This memo sets out a search for the strain along [100] under uniaxial stress giving MgZnCd2Se4 (Amm2) a band gap of 1.50 eV within 0.01 eV, using r2SCAN calculations in GPAW 26.7.0. The crystal structures were relaxed beforehand with PBEsol. Runs are limited to -3.6, -2.4, -1.2 and 0 %, and no intermediate settings are available.

Starting at 0 %, the value obtained is 1.60 eV.
Because the first setting was at the edge of the range and its value was too high, the remaining settings all lie in one direction. -2.4 % follows and returns 1.52 eV.
The step helped but did not go far enough. The next run, at -3.6 %, gives 1.47 eV.
Neither -3.6 % nor -2.4 % gives a result within tolerance, although the target of 1.50 eV lies between them and no setting sits between the two. The closer of the pair is -2.4 %, with 1.52 eV. Interpolating linearly gives an estimate of about -2.9 %.